We search 10 crystals of the NiAs type for a minimum optical phonon frequency of 127.50 cm⁻¹, allowing a tolerance of 3.00 cm⁻¹. Each candidate is treated individually with MACE at the MACE-MPA-0 level. For each candidate, the volume per atom has been determined in earlier calculations. These values are collected below.

\begin{tabular}{lr}
\hline
candidate & volume per atom (Å³) \\
\hline
ZrTe & 24.01 \\
ZrSe & 20.14 \\
NiSb & 17.75 \\
PdSb & 21.15 \\
LiB & 10.84 \\
ScTe & 25.60 \\
SmGd & 33.15 \\
NbCu & 16.85 \\
CoB & 8.16 \\
PtSb & 21.47 \\
\hline
\end{tabular}

For crystals of the NiAs type, prior data suggest that the volume per atom and the minimum optical phonon frequency move in opposite directions: a larger volume per atom mostly coincides with a lower minimum optical phonon frequency. This relation is used to guide the search.

The search starts with NiSb, which gives 120.92 cm⁻¹. The value lies below the target. The next candidate, NbCu, has a smaller volume per atom of 16.85 Å³ and gives 96.96 cm⁻¹. For NbCu, the value departed from the target against expectation, so the volume per atom alone does not determine the outcome. The search proceeds nonetheless. With the result too low, LiB is selected for its smaller volume per atom (10.84 Å³). Its calculated value is 125.68 cm⁻¹. Its result meets the target of 127.50 cm⁻¹, so this is the crystal that was looked for.